We look for the biaxial strain in the (0001) plane at which the strain normal to the plane of BaCu4As2 (R-3m) reaches 0.58 %, within 0.10 %, using PBEsol in VASP. The available settings are -1.6, -0.8, +0.8 and +1.6 %, and runs are limited to these.

First, at +1.6 %: -1.03 %. The value so far is too low. Since a crystal that is stretched in a plane usually gets thinner across it, the next run uses +0.8 %, which gives -0.54 %.

From a straight line through the two latest results, the target should lie near -1.03 %. The closest setting, -0.8 %, gives 0.57 %. This lies within the tolerance of the target, so the search ends after three runs.